Wanted is the pressure at which the minimum direct gap of In2Ge2O7 (C2/m) comes to 1.934 eV, give or take 0.020 eV. The answer comes from calculations with PBEsol in GPAW with local orbitals. All calculations start from structures relaxed with r2SCAN. Results can be obtained at 0, 1.5, 3 and 6 GPa only.

The first run, at 6 GPa, gives 2.191 eV.

The first run used an end setting. Its result is too high. So the remaining candidates all lie on one side. The run at 3 GPa comes next. It yields 2.052 eV.

The linear estimate from the last two runs is about 0.5 GPa. The next run uses the nearest available setting, 0 GPa, and gives 1.890 eV.

A linear estimate from the last two runs puts the target at about 0.8 GPa. The closest setting on offer is 1.5 GPa. It gives 1.973 eV.

Neither 0 GPa nor 1.5 GPa gives a result within the tolerance. They are neighbours, and 1.934 eV lies between their results. The nearest is 1.5 GPa, with 1.973 eV. A straight line between the two reaches the target at about 0.8 GPa.